**Searching among crystals that contain molybdenum for a chosen elastic constant C44**

Here 12 crystals that contain molybdenum are screened for an elastic constant C44 of 72.3 GPa, within 6.0 GPa. The elastic constant C44 of each candidate is computed separately with MACE-MPA-0 in MACE. The table below lists the formation energy for each candidate. The values come from earlier calculations.

```
candidate   structure  formation energy (eV/atom)
MoSiSn         P3_212                       0.073
WMoSiC           P3m1                      -0.065
Cu7Mo6           R-3m                       0.181
HfMo5N6         P-31m                      -0.522
Ta2Co9Mo          R3m                      -0.158
Ga2Fe3Mo3        R-3m                       0.007
TaMo2          I4/mmm                      -0.159
TaMoN2            P-6                      -0.594
Nb2WMo2        I4/mmm                      -0.090
WMoN2           P-3m1                      -0.312
Ti2Nb2MoC5       R-3m                      -0.541
AgMo3           Pm-3n                       0.369
```

Among crystals that contain molybdenum, a higher formation energy mostly goes with a lower elastic constant C44, as earlier results show. The search uses this to choose the next candidate.

The search starts with Ti2Nb2MoC5, which gives 213.6 GPa. Since the result lies above the target, a crystal with a higher formation energy is taken next: Cu7Mo6, at 0.181 eV/atom, which gives 73.5 GPa. The result meets the target of 72.3 GPa within the tolerance. This crystal is the one sought, and the search ends after two runs.